### Which of the crystals that contain silicon comes closest to a target bulk modulus

To find a crystal among 14 crystals that contain silicon with a bulk modulus of 90.90 GPa (within 10.00 GPa), I calculated candidates one at a time using rigid-ion Morse in LAMMPS 22 Jul 2025.

From earlier calculations, the mean nearest-neighbour distance of each candidate is already known:

| candidate | structure | mean nearest-neighbour distance (Å) |
|---|---|---|
| TiSi2SnO8 | I-4m2 | 1.672 |
| SiGe3Sn4O16 | Immm | 1.893 |
| Si2SnO6 | C2 | 1.626 |
| MgZn3Si2Sn2O12 | R3 | 1.893 |
| ZnSiO3 | C2/m | 1.788 |
| ZrSiGe2O8 | Pmmm | 1.876 |
| Sr2SiGeO6 | Fm-3m | 2.033 |
| Mg2TiSiO6 | Cm | 1.761 |
| Ba4Si3GeO12 | P1 | 1.814 |
| TiSi2GeO8 | Pm | 1.834 |
| Zn4SiGeSn2O12 | R3 | 1.914 |
| Mg2SiO4 | spinel | 1.769 |
| SiSn3O8 | C2 | 1.883 |
| Si3SnO8 | C2 | 1.621 |

For crystals that contain silicon, earlier results suggest that a larger mean nearest-neighbour distance usually comes with a higher bulk modulus, so the choice follows that trend.

A first run on SiGe3Sn4O16 yields 250.37 GPa. Since the result is above the target, I picked Si2SnO6, with a smaller mean nearest-neighbour distance of 1.626 Å, and got 21.94 GPa. A straight line through the last two results puts the target at a mean nearest-neighbour distance of about 1.707 Å. Of those left, TiSi2SnO8 comes nearest (1.672 Å), and it gives 217.32 GPa. After three runs, I have to report no hit. The guiding rule, together with what the runs gave, puts the mean nearest-neighbour distance of the wanted crystal between 1.626 Å and 1.672 Å, with 90.90 GPa as the aim. No candidate left untried falls there. Nearest was Si2SnO6, with 21.94 GPa.